Which of 12 crystals of space group I-42m has a formation energy of -0.32 eV/atom, within 0.06 eV/atom? We calculate the formation energy with PBEsol in Quantum ESPRESSO 7.5, one candidate after another. The following table shows the mean nearest-neighbour distance of each candidate, taken from earlier calculations.

\begin{tabular}{lr}
\hline
candidate & mean nearest-neighbour distance (Å) \\
\hline
Cs3NbO8 & 1.89 \\
AlCd2AgTe4 & 2.69 \\
SrRu2PbO6 & 2.09 \\
BeCdPb2As4 & 2.41 \\
MgAu2GeSe4 & 2.48 \\
MgAg2GeSe4 & 2.47 \\
SrCaRu2O6 & 2.07 \\
MnFeCo6Ni6Pt2 & 2.48 \\
Cu2HgBr4 & 2.45 \\
MgCu2GeSe4 & 2.41 \\
CdCu2GeTe4 & 2.59 \\
Al2GaAsN4 & 1.95 \\
\hline
\end{tabular}

Earlier results establish a rule that holds for crystals of space group I-42m: the mean nearest-neighbour distance and the formation energy mostly rise together. This rule steers the search. We begin with Cu2HgBr4, which gives -0.45 eV/atom. To bring the result up, we take a crystal with a larger mean nearest-neighbour distance, namely MgAu2GeSe4 at 2.48 Å. Its result is -0.30 eV/atom. The value lies within the tolerance, so this is the crystal in question and no further candidates need checking.